**Target band gap search across crystals of three elements**

Task: among 12 crystals of three elements, locate one whose band gap lies within 0.1 eV of 4.4 eV. Each candidate gets its own SCAN+rVV10 calculation in VASP. Earlier calculations give the formation energy for each candidate, listed in the table below.

| candidate | structure | formation energy (eV/atom) |
|---|---|---|
| MgZn3Se4 | P-4m2 | -0.92 |
| CoSnPb | Ima2 | 0.23 |
| CdPbSe2 | P4/mmm | -0.52 |
| LaAlO3 | R-3c | -3.79 |
| Pb2SeS | R-3m | -0.59 |
| LaInO3 | R-3c | -2.87 |
| HfZnN2 | I4_1/amd | -1.20 |
| Hf2CN4 | P-3m1 | -1.40 |
| Mo3As2P | P-62c | -0.38 |
| LiTaSe3 | R3c | -0.86 |
| AlGaO3 | Cmc2_1 | -2.67 |
| AlPbP | P3m1 | -0.26 |

Earlier results for crystals of three elements show that those with a higher formation energy mostly have a smaller band gap. This guides the choice of candidates.

We begin the search at Hf2CN4, which yields 2.8 eV. Too low. We pick AlGaO3 with a lower formation energy of -2.67 eV/atom and obtain 3.7 eV. A straight line through the last two results puts the target at a formation energy of about -3.66 eV/atom. Of the candidates left, LaAlO3 comes nearest (-3.79 eV/atom) and gives 4.4 eV. That settles it. This crystal is the one sought, found after three runs.